# Which of the crystals of three elements has the wanted maximum zone-centre phonon frequency without LO shift

Among 10 crystals of three elements, one with a maximum zone-centre phonon frequency without LO shift of 366 cm⁻¹, within 10 cm⁻¹, is sought. Calculations with PBEsol in the unnamed code are run one candidate at a time.

The table below gives the mean atomic mass of each candidate, which is already known.

```
candidate  structure  mean atomic mass (u)
ScInO3          R-3c                 41.55
RbInS2        I4/mcm                 66.10
Ge2SnTe3      I4/mmm                107.80
Ca2SiO4       I4/mmm                 24.61
Lu2BiN        P4/nmm                143.23
HfMo2C3        P-3m1                 67.74
Al3AuRu2      P4/mmm                 80.01
GaInP2         P-4m2                 61.62
WMoSi            R3m                102.62
Ga4PN3         P-43m                 43.99
```

Among crystals of three elements, a higher mean atomic mass mostly goes with a lower maximum zone-centre phonon frequency without LO shift. This follows from earlier results and guides the search.

The first candidate is Ca2SiO4. Its maximum zone-centre phonon frequency without LO shift comes out at 737 cm⁻¹. The result is above the target. The next choice is Ge2SnTe3, with a higher mean atomic mass of 107.80 u. It gives 117 cm⁻¹. A straight line through the last two results puts the target at a mean atomic mass of about 74.39 u. Of the candidates left, Al3AuRu2 comes nearest, with 80.01 u. It gives 419 cm⁻¹. Too high. A crystal with a higher mean atomic mass is next. WMoSi has 102.62 u and gives 365 cm⁻¹. This is the crystal we were looking for. No more candidates are needed.